### Screening films that contain cadmium for a target work function

The search covers 11 films that contain cadmium for a work function of 3.2 eV, within 0.1 eV. Each candidate is run separately with PBEsol in VASP. Earlier calculations already provide the mean nearest-neighbour distances of the candidates, shown here:

| candidate | crystal structure | film | mean nearest-neighbour distance (Å) |
|---|---|---|---|
| CdPtPb(110) | half-Heusler | 6.9 Å | 2.76 |
| Mg2ZnCdO4(11-20) | R-3m | 4.6 Å | 2.07 |
| Na2CdFeAs2(001) | P-4m2 | 14.4 Å | 2.77 |
| Al4CdPt(11-20) | R-3m | 6.4 Å | 2.56 |
| Mg6CdAg(10-11) | – | 7 Å, Ag at the surface | 2.86 |
| CdAg2Pd(111) | – | 7 Å, Ag at the surface | 2.80 |
| Sc2CdPd2Sb(110) | – | 9 Å, Cd at the surface | 2.66 |
| Cd3Ni(111) | Cu3Au type | 7.1 Å | 2.78 |
| SrLaCd2(110) | – | 11 Å, La at the surface | 3.29 |
| CdO(110) | rock salt | 6.7 Å | 2.25 |
| Sc2Zn3Cd3(0001) | – | 10 Å, Zn at the surface | 2.81 |

Among films that contain cadmium, those whose mean nearest-neighbour distance is larger have mostly shown a smaller work function in earlier results. The search uses this as a guide.

CdO(110) comes first. Its work function is 5.0 eV. This is too high. The next candidate should have a larger mean nearest-neighbour distance. Mg6CdAg(10-11), at 2.86 Å, gives 3.8 eV. From the last two results, a straight line points to a mean nearest-neighbour distance near 3.16 Å. SrLaCd2(110) is nearest among those left, with 3.29 Å, and gives 3.2 eV. This is the crystal that was wanted, and the search ends.